The target is a transverse speed of sound of 2.315 km/s, within 0.090 km/s. The candidates are 11 crystals of space group P-3m1. They are calculated one after the other with PBE in the unnamed code.

Earlier calculations give the mean nearest-neighbour distance for each candidate. The values are listed below.

```
candidate  mean nearest-neighbour distance (Å)
TiTaN2                                   2.183
Mg2SnSe3                                 2.819
HfMoN2                                   2.230
SnSiO4                                   1.741
AlGaCu2O4                                1.898
Ru2W                                     2.616
Sn3Te2S                                  3.076
ScGaAu2S4                                2.357
LaYAl2O6                                 1.959
RbLi2Au3                                 2.801
ScGaAu2O4                                2.071
```

For crystals of space group P-3m1, mean nearest-neighbour distance and transverse speed of sound mostly move in opposite directions in earlier results. A larger mean nearest-neighbour distance thus points to a lower transverse speed of sound. This rule is limited to crystals of space group P-3m1.

The search begins with RbLi2Au3. The result is 1.221 km/s.

Below target. We move to a smaller mean nearest-neighbour distance and calculate ScGaAu2S4, at 2.357 Å. This gives 1.859 km/s.

A straight line through the last two results puts the target at a mean nearest-neighbour distance of about 2.040 Å. Of the remaining candidates, ScGaAu2O4 comes nearest, at 2.071 Å. It gives 2.301 km/s.

This is within the tolerance. The search is complete.